**What biaxial strain in the (010) plane gives PdPtSiGe (Pm) the volume per atom we want?**

The question here is which biaxial strain in the (010) plane brings the volume per atom of PdPtSiGe (Pm) to 15.483 Å³, within 0.010 Å³. We answer it with PBEsol calculations in the unnamed code. The choice is limited to the settings that can actually be calculated, namely 0, +1, +2 and +3 %.

The search opens at 0 %, with a result of 15.362 Å³. The value so far is too low. Since stretching a crystal usually gives it more volume, the next setting to try is +2 %, which gives 15.521 Å³. Since the runs at 0 % and +2 % bracket the target, we try +1 %, which lies between them, and get 15.461 Å³. No setting hits the target. The target of 15.483 Å³ lies between the results for +1 % and +2 %, two neighbouring settings, yet neither comes within the tolerance. The closest is +1 %, at 15.461 Å³. A straight line between the two results would reach the target at about +1.4 %.